The task is to find the biaxial strain in the (001) plane that brings the in-plane stress of Y3TaO7 (C222_1) to -3.7 GPa, within 0.7 GPa. Each run uses PBEsol in VASP 6.6.1. Only the settings -3, -1.5, +1.5 and +3 % are available for this search.

Starting at +3 %, the calculation gives 6.9 GPa. So far the result is too high, and more stretching needs more tensile stress. The next run therefore uses -1.5 % and yields -3.4 GPa. With this result inside the tolerance, the search concludes after two runs.